Using PET-OMat-S in UPET, we searched for the pressure that brings the lattice parameter b of Ti2ZnSn (Pmmm) to 4.017 Å, with a tolerance of 0.003 Å. The set of settings we were able to run comprises 0, 1.5, 3, 4.5 and 6 GPa and nothing else.

We began at 0 GPa and obtained 4.046 Å.

Since pressure usually shortens the lattice parameters, and the value found so far was too high, the search shifted to 3 GPa, where the result was 4.015 Å.

This lies within the tolerance, so the search ended here after two runs.